We search 15 crystals that contain zirconium for an elastic constant C44 of 170.3 GPa, within 6.0 GPa. Each candidate is calculated in turn with PET-OMat-S in UPET 0.3.1.

The formation energy of each candidate is known from earlier calculations. The values are listed below.

```
candidate   structure  formation energy (eV/atom)
ZrCr2MoN4        P3m1                      -0.683
Zr2Hf3CN4         R3m                      -1.679
Zr2TaNbN4       P-6m2                      -1.428
Zr2InTe3        P-3m1                      -0.608
ZrWS8            P422                      -0.529
ZrInFeCo        F-43m                      -0.161
ZrTaAlC        P6_3mc                      -0.645
Zr2CrCN2        P-3m1                      -1.051
ZrHf6C4N3         R3m                      -1.380
ZrCuPb       P6_3/mmc                      -0.070
Zr2Nb3N5        P-6m2                      -1.257
BaLu2Zr         P-6m2                       0.245
Zr3HfAl4N8      P-3m1                      -1.199
CaZrCo10       P6/mmm                      -0.007
ZrSi2C3         I-4m2                      -0.048
```

Among crystals that contain zirconium, earlier results link a higher formation energy to a lower elastic constant C44 in most cases. This guides the search.

First comes ZrSi2C3. Its result is 30.8 GPa.

This lies below the target. We therefore try Zr2TaNbN4, whose formation energy is lower, at -1.428 eV/atom. Its result is 120.5 GPa.

Too low. The next candidate should have a lower formation energy. Zr2Hf3CN4, at -1.679 eV/atom, gives 164.8 GPa.

This crystal meets the target of 170.3 GPa. No more candidates need testing.